We look for the share of Sc replaced by La that gives ScAs (rock salt) a volume per atom of 22.7 Å³, within 0.5 Å³. Each run is a PET-OMAD-S calculation in UPET. Runs were possible at a fixed set of settings only. These were 0, 25, 50, 75 and 100 %.

We start at 75 %. The result is 27.0 Å³. That is too high. One run does not show which way to go, so we try 50 %. It gives 24.9 Å³. A linear estimate puts the target at roughly 24 %. We try 25 %, the nearest setting, and get 22.5 Å³. The value is within the tolerance. No further runs are needed.